The question now is which of 10 crystals of space group R-3 has a band gap of 5.261 eV, to within 0.200 eV. I calculate the band gap with PBE0@PBE in GPAW 26.7.0, one candidate at a time. I should add that the structures themselves were relaxed earlier with PBEsol, not with the method used for these values. What I have to start with is the mean atomic mass of each candidate, listed below.

```
candidate  mean atomic mass (u)
LiBrF6                    25.10
CsSbF6                    46.08
NaBiF6                    43.24
Ba2TaBiO6                 76.06
SrSnO3                    50.87
CaCdC2O6                  27.25
CdSnO3                    55.82
Ga2O3                     37.49
NaBiO3                    55.99
Li8ZrO6                   16.18
```

Earlier results for crystals of space group R-3 show that those with a higher mean atomic mass mostly have a smaller band gap. I use this to guide my choice.

Starting with NaBiF6, I get 6.043 eV. That is too high, so I turn to a crystal with a higher mean atomic mass: SrSnO3, at 50.87 u. It gives 5.202 eV. That is within the tolerance, so this is the crystal I was looking for.